Screening of films that contain titanium for a target density of states near the Fermi level

The task was to find which of 12 films that contain titanium has a density of states near the Fermi level of 0.40 states/eV per atom, within 0.03 states/eV per atom. The density of states near the Fermi level was calculated for one candidate at a time with LDA in GPAW. The table below records the mean nearest-neighbour distance of each candidate, as obtained in earlier calculations.

\begin{tabular}{lrrr}
\hline
candidate & crystal structure & film & mean nearest-neighbour distance (Å) \\
\hline
Ti2Si2GeSn(010) & – & 8 Å, Sn at the surface & 2.5438 \\
NaTiAsCl(11-20) & R3m & 5.2 Å & 2.4677 \\
ZrTiSi2(010) & P2\_1/m & 5.5 Å & 2.4692 \\
TiTaSi2Ge2(110) & F222 & 4.2 Å & 2.5047 \\
TiMo(110) & C2/m & 6.9 Å & 2.5108 \\
TiSiGe(010) & Fdd2 & 8.5 Å & 2.5280 \\
HfTiN2(11-20) & P-6m2 & 6.0 Å & 2.0199 \\
TiWSi4(110) & F222 & 6.0 Å & 2.4306 \\
TiN(001) & rock salt & 6.3 Å & 2.0288 \\
TiCu(110) & P4/mmm & 7.4 Å & 2.5572 \\
Ti2TaSi2Ge(010) & – & 8 Å, Ta at the surface & 2.5112 \\
TiRu(110) & CsCl type & 8.6 Å & 2.5535 \\
\hline
\end{tabular}

Among films that contain titanium, earlier data showed mean nearest-neighbour distance and density of states near the Fermi level mostly rising together: a larger mean nearest-neighbour distance usually meant a higher density of states near the Fermi level. Candidates were picked accordingly.

The search started with TiSiGe(010), which gave 0.85 states/eV per atom.

With the result too high, the search moved to a smaller mean nearest-neighbour distance: TiWSi4(110) (2.4306 Å), which gave 0.63 states/eV per atom.

Too high. The next candidate, TiN(001), had a smaller mean nearest-neighbour distance (2.0288 Å) and gave 0.39 states/eV per atom.

This crystal matched the requirement, and the search ended after three runs.